This memo describes a search among 10 films that contain sulfur for a crystal whose ionisation energy is 5.85 eV, within 0.07 eV. Each candidate is calculated in turn with HSE06@PBE in GPAW. The crystal structures had been relaxed with PBE before these calculations were run.

Earlier calculations give the band gap of each candidate, as listed below.

```
candidate	crystal structure	film	band gap (eV)
Mg2Zn3SnSe3S3(10-10)	P31m	12.1 Å	2.163
SnSeS(110)	Imma	13.5 Å	1.210
Pb3SeS2(110)	I4/mmm	6.1 Å	1.944
Zn2SeS(10-10)	P6_3mc	10.3 Å	2.576
ZnCdSeS(11-20)	P3m1	6.2 Å	2.940
BeCd2Se2S(010)	Imm2	18.4 Å	2.047
BaAg2S2(11-20)	P-3m1	6.6 Å	2.139
WSBr(001)	F-43m	10.1 Å	1.488
Mg2SeS(11-20)	P3m1	4.1 Å	4.192
Cd3TeSeS(010)	Imm2	4.4 Å	2.347
```

For films that contain sulfur, earlier results indicate that the ionisation energy is mostly higher where the band gap is larger. The choice of candidates follows this trend.

1. We start with BaAg2S2(11-20), which gives 4.76 eV.
2. Since the value is too low, the next choice is ZnCdSeS(11-20), with a larger band gap of 2.940 eV. The result is 6.67 eV.
3. A linear estimate puts the target at a band gap of about 2.596 eV. Of the remaining crystals, Zn2SeS(10-10) comes closest with 2.576 eV, and its calculation gives 6.28 eV.
4. From the last two results, a straight line reaches the target at a band gap of roughly 2.175 eV. The remaining candidate closest to this is Mg2Zn3SnSe3S3(10-10), at 2.163 eV, and it gives 5.41 eV.
5. A straight line through the last two results puts the target at a band gap of about 2.372 eV. Of the candidates left, Cd3TeSeS(010) comes nearest, at 2.347 eV, and it gives 5.90 eV.

This crystal meets the requirement, and the search ends here.